Which of the crystals with the antifluorite structure has the wanted density?

Exercise: which of 11 crystals with the antifluorite structure has a density of 4.203 g/cm³, within 0.200 g/cm³? The density is calculated with LDA in VASP, one candidate at a time.

Each candidate comes with a known mean atomic mass, shown in the table.

| candidate | mean atomic mass (u) |
|---|---|
| Al2Pd | 53.5 |
| Al2Au | 83.6 |
| Al2Cu | 39.2 |
| In2Au | 142.2 |
| Na2S | 26.0 |
| Li2Hg | 71.5 |
| Be2B | 9.6 |
| Li2O | 10.0 |
| Li2Se | 31.0 |
| Ge2Sn | 88.0 |
| Tl2Te | 178.8 |

For crystals with the antifluorite structure, earlier results link the two properties: a higher mean atomic mass mostly comes with a higher density. This tells us which candidate to try.

Start with Tl2Te. Its density is 8.153 g/cm³.

We are too high. A crystal with a lower mean atomic mass should help. Ge2Sn has 88.0 u and gives 6.035 g/cm³.

The value exceeds the target. Next is Al2Cu, with a lower mean atomic mass, namely 39.2 u. The calculation gives 4.268 g/cm³.

The search ends here, since this crystal is the one we looked for.